Which of the crystals of space group P-3m1 has the wanted longitudinal speed of sound

This exercise looks for a longitudinal speed of sound of 4.01 km/s, within 0.09 km/s, among 10 crystals of space group P-3m1. Candidates are run one after the other with PBEsol in GPAW 26.7.0.

Below, the candidates are listed with their known mean atomic mass.

| candidate | mean atomic mass (u) |
|---|---|
| Pb3Se2S | 135.27 |
| Mg3As2 | 44.55 |
| InAuPd2 | 131.16 |
| BaSi2 | 64.50 |
| InCu2Au | 109.72 |
| Mg2GeO4 | 26.46 |
| AlCu2Ru | 63.79 |
| MnZnSe2 | 69.56 |
| K2BaS2 | 55.93 |
| BaMg2Bi2 | 120.78 |

Earlier results for crystals of space group P-3m1 suggest a rule. Those with a higher mean atomic mass mostly show a lower longitudinal speed of sound, and this steers the choice. For Mg3As2, the first candidate, the calculation gives 5.10 km/s. The result exceeds the target. We pick a crystal with a higher mean atomic mass, BaSi2 at 64.50 u, and obtain 4.97 km/s. We need a lower value and therefore a higher mean atomic mass. The next candidate, MnZnSe2 (69.56 u), yields 3.93 km/s. The result matches the target of 4.01 km/s, so this is the crystal sought. The search ends after three runs.